**Screening films that contain titanium by work function**

The question is which of 13 films that contain titanium has a work function of 3.571 eV, within 0.040 eV. I calculated the work function one candidate at a time with PBEsol in Quantum ESPRESSO. The table below lists the mean nearest-neighbour distance of every candidate, as known from earlier calculations.

| candidate | crystal structure | film | mean nearest-neighbour distance (Å) |
|---|---|---|---|
| Hf2Ti2NbC5(010) | Imm2 | 4.5 Å | 2.1390 |
| TiAs(11-20) | NiAs type | 7.2 Å | 2.5002 |
| TiGaSb(100) | Fdd2 | 6.6 Å | 2.6655 |
| TiAu2(110) | I4/mmm | 7.2 Å | 2.7565 |
| TiMoN2(10-10) | P-3m1 | 4.9 Å | 2.0306 |
| TiZn3(111) | Cu3Au type | 4.5 Å | 2.5636 |
| Ti3Co2NiSi3(110) | Amm2 | 6.9 Å | 2.2965 |
| Zr2Ti2NbN5(100) | C2/m | 17.9 Å | 2.0912 |
| HfTiC(010) | Cmmm | 15.3 Å | 2.1540 |
| TiSi(010) | Pnma | 7.3 Å | 2.4355 |
| TiW(100) | Cmmm | 9.4 Å | 2.6458 |
| TiNbAlC(10-10) | P-3m1 | 13.3 Å | 2.2775 |
| HfTiCrN3(110) | I4mm | 6.5 Å | 2.0338 |

Among films that contain titanium, a larger mean nearest-neighbour distance has mostly gone with a larger work function in earlier results. I relied on that when picking candidates.

For Hf2Ti2NbC5(010), my first candidate, the work function is 3.443 eV. The value is too low, so HfTiC(010) is tried next for its larger mean nearest-neighbour distance of 2.1540 Å. It gives 3.561 eV. So this crystal is the answer, after two runs.